Calculations with PBEsol in GPAW were made to find at which share of Zr replaced by Sn the mean nearest-neighbour distance of Zr3HfO8 (C2/m) would come to 2.0619 Å, with a tolerance of 0.0010 Å. Calculations could be performed at 0, 33.3, 66.7 and 100 %, and at these settings alone.

The value obtained in the first run, at 0 %, was 2.0899 Å. The first run used the extreme setting at one end of the available range, and its value was already too high. Only settings on one side of it could therefore bring the value down, and the next run used 33.3 %, which gave 2.0757 Å. A straight line through the two most recent runs met the target at roughly 66 %. Since 66.7 % was the nearest available setting, it was taken next. It gave 2.0653 Å. The previous step had fallen short of the target while going in the right direction, so 100 % was taken next. It gave 2.0623 Å. Since the value was within the tolerance, the search concluded, having required four runs in all.